Finding the share of Cl replaced by I that gives NaCl (rock salt) the mean nearest-neighbour distance we want

Our task is to find the share of Cl replaced by I at which NaCl (rock salt) has a mean nearest-neighbour distance of 2.9262 Å, within 0.0200 Å. We shall do this by running PET-OMAD-S calculations in UPET 0.3.1. Each calculation has to use one of the settings listed here: 0, 25, 50, 75 and 100 %.

A first run at 75 % returns 3.1278 Å. We are above the target, and we cannot tell from one result which way to go. A run at 100 % gives 3.2043 Å. A linear estimate from the last two runs points to about 9 %. The nearest setting we can use is 0 %, and it gives 2.8052 Å. Using a linear estimate based on the last two runs, the target should lie at about 30 %. We try 25 %, the nearest available setting, which gives 2.9353 Å. That is close enough to the target of 2.9262 Å, and we can stop.

To sum up, the following table gathers the runs described so far, listed in the order in which they were done.

| share replaced (%) | mean nearest-neighbour distance (Å) |
|---|---|
| 75 | 3.1278 |
| 100 | 3.2043 |
| 0 | 2.8052 |
| 25 | 2.9353 |